Setting the effective electron mass of MgZnW2O8 (P2) with the strain along [001] under uniaxial stress: a worked example

In this example we search for a value of the strain along [001] under uniaxial stress. At that value, the effective electron mass of MgZnW2O8 (P2) should be 1.595 mₑ, give or take 0.040 mₑ. We use PBE in CP2K for every run. Keep in mind how the structures were prepared. They were relaxed earlier with PBEsol. Only the following settings can be chosen for a run: -2.4, -1.2, 0, +1.2 and +2.4 %.

First we try -2.4 %. We obtain 1.478 mₑ.
A result that is too low at the outermost setting leaves only one direction open. The subsequent run therefore used -1.2 %, for which the value was 1.588 mₑ.
We have hit the target within the tolerance. The search is over.